### Search among crystals that contain hafnium for a target c-axis product of resistivity and mean free path

Which of 16 crystals that contain hafnium reaches a c-axis product of resistivity and mean free path of 14.477 ×10⁻¹⁶ Ω m²? A deviation of up to 0.600 ×10⁻¹⁶ Ω m² is accepted. The candidates are calculated one after the other, using PBEsol in Quantum ESPRESSO.

For each candidate, the Fermi velocity was calculated earlier. The table below collects these values.

| candidate | mean Fermi velocity (×10⁵ m/s) |
|---|---|
| HfTiCN (R3m) | 6.7 |
| ZrHfCN (R3m) | 8.5 |
| HfTiSiC (R3m) | 4.8 |
| HfNbC2 (P4/mmm) | 7.1 |
| ZrHfCN (P3m1) | 5.1 |
| HfTaCN (R3m) | 7.9 |
| HfMoN (P3m1) | 5.8 |
| HfTaCN (P4/mmm) | 9.1 |
| HfTaC2 (P-3m1) | 6.1 |
| Hf2Au (I4/mmm) | 4.9 |
| HfTiC2 (P4/mmm) | 5.3 |
| HfNbC2 (P-3m1) | 5.3 |
| HfMoSi (P3m1) | 4.2 |
| ZrHfCN (P4/mmm) | 8.6 |
| ZrHfN2 (R3m) | 6.4 |
| Hf2Pd (I4/mmm) | 4.9 |

The choice of candidates relies on earlier results for crystals that contain hafnium. There, the c-axis product of resistivity and mean free path mostly falls as the Fermi velocity rises. Those with a higher Fermi velocity mostly have a smaller c-axis product of resistivity and mean free path.

First, HfTaCN (P4/mmm) is tried. Its c-axis product of resistivity and mean free path is 6.945 ×10⁻¹⁶ Ω m².

The last result is too low. A crystal with a lower Fermi velocity is next. This is HfNbC2 (P4/mmm), with a Fermi velocity of 7.1 ×10⁵ m/s. It gives 8.852 ×10⁻¹⁶ Ω m².

Since the value is too low, HfMoN follows. Its Fermi velocity of 5.8 ×10⁵ m/s is lower. The calculation gives 14.427 ×10⁻¹⁶ Ω m².

The condition is fulfilled by this crystal. No further candidates are examined.